For AlIn2As2P (Cm), we want to find the pressure at which the effective hole mass comes to 0.130 mₑ, within 0.004 mₑ. We answer this with calculations using PBEsol in GPAW. Before these calculations, the crystal structures had been relaxed with PBE. Only the following settings are open to us for calculations: 0, 2, 4 and 8 GPa. Any answer must come from one of these.

We begin at 0 GPa. This first run gives 0.081 mₑ. A value that is too low at an extreme setting narrows the search a good deal: only the settings on one side are left. Following this, we move on to 4 GPa. The calculation gives 0.132 mₑ. We have reached 0.130 mₑ within the tolerance, and the search ends here. If we want exactly 0.130 mₑ, interpolating between the runs gives a setting of about 3.84 GPa.